## Screening crystals of space group P312 for a given formation energy

The aim is to find, among 12 crystals of space group P312, a crystal whose formation energy is -0.804 eV/atom within 0.030 eV/atom. Each candidate is calculated in turn with LDA in SIESTA 5.4.2. Earlier calculations give the mean nearest-neighbour distance of each candidate, as listed below.

| candidate | mean nearest-neighbour distance (Å) |
|---|---|
| TaCrAl10 | 2.688 |
| TaMnAl10 | 2.667 |
| V6BiN2 | 2.065 |
| InAg5BiO6 | 2.119 |
| V6PN2 | 2.003 |
| TaAl10Fe | 2.666 |
| V6SbN2 | 2.052 |
| InAg5PO6 | 1.971 |
| V6AsN2 | 2.020 |
| InAg5SbO6 | 2.121 |
| InAg5AsO6 | 2.048 |
| TaAl10Re | 2.706 |

The choice rests on earlier results for crystals of space group P312, in which a larger mean nearest-neighbour distance mostly comes with a higher formation energy.

The search starts with TaAl10Fe, which gives -0.164 eV/atom. The result is too high. Next is V6BiN2, whose mean nearest-neighbour distance is smaller at 2.065 Å, and it gives -0.388 eV/atom. Too high, so the search moves to a smaller mean nearest-neighbour distance. InAg5PO6, at 1.971 Å, gives -1.031 eV/atom. Linear estimate from the last two results: a mean nearest-neighbour distance of about 2.004 Å. The closest remaining candidate is V6PN2, at 2.003 Å, giving -0.968 eV/atom. Since the value is too low, V6SbN2 follows, with its larger mean nearest-neighbour distance of 2.052 Å. The result is -0.514 eV/atom. The last two results, joined by a straight line, suggest a mean nearest-neighbour distance of about 2.021 Å. Among the remaining crystals, V6AsN2 at 2.020 Å is closest. It gives -0.776 eV/atom. It is therefore the crystal that was sought, and no further candidates need checking.